Which of 10 yttrium-doped crystals has a change in volume per atom of -0.9 %, within 0.2 %? The change in volume per atom is calculated with r2SCAN in the unnamed code, one candidate at a time. From earlier calculations, the candidates have the following distances to the site's neighbours:

| candidate | crystal structure | defect | mean distance to neighbours (Å) |
|---|---|---|---|
| Sc4Zn2CuIr | R-3m | Y-doped, cell of 32 atoms | 2.93 |
| Au5Sn | R32 | Y-doped, cell of 24 atoms | 2.99 |
| Bi2SeO2 | I4/mmm | Y-doped, cell of 25 atoms | 2.29 |
| ScTaO4 | P2/c | Y-doped, cell of 24 atoms | 2.24 |
| Hf3TiO8 | P-43m | Y-doped, cell of 48 atoms | 2.12 |
| Th3Na | Cu3Au type | Y-doped, cell of 32 atoms | 3.56 |
| SrO2 | Cmcm | Y-doped, cell of 36 atoms | 2.38 |
| BaTiO3 | Amm2 | Y-doped, cell of 40 atoms | 2.75 |
| MgZn2O3 | Pmm2 | Y-doped, cell of 48 atoms | 2.14 |
| ScAlIn2O6 | R3 | Y-doped, cell of 40 atoms | 2.22 |

In earlier results for yttrium-doped crystals, those with a larger distance to the site's neighbours mostly have a smaller change in volume per atom. The choice of candidate follows this trend.

The search starts with Y-doped BaTiO3, which gives -2.7 %. The value falls short of the target, which points to a smaller distance to the site's neighbours. Y-doped Bi2SeO2, with 2.29 Å, gives -0.6 %. A linear estimate gives a distance to the site's neighbours of about 2.36 Å for the target. Among those left, Y-doped SrO2 with 2.38 Å is closest, and its value is -1.6 %. The search ends without a match. The results so far and the rule that guided the search indicate that the wanted crystal should have a distance to the site's neighbours between 2.29 Å and 2.38 Å, but no untried candidate falls in that range. The closest result was that of Y-doped Bi2SeO2, at -0.6 %.